Finding the share of Al replaced by In that gives Al (fcc) a chosen mean nearest-neighbour distance

For Al (fcc), we look for the share of Al replaced by In at which the mean nearest-neighbour distance comes to 2.8357 Å, within 0.0200 Å. Each run is a calculation with PET-OMAD-S in UPET. Calculations are available only at the following settings: 0, 25, 50, 75 and 100 %.

The first run, at 25 %, gives 2.9752 Å. The result is too high, but one run says nothing about the direction. A second run at 0 % gives 2.8390 Å. With this, the target of 2.8357 Å is met within the tolerance, and the search is complete.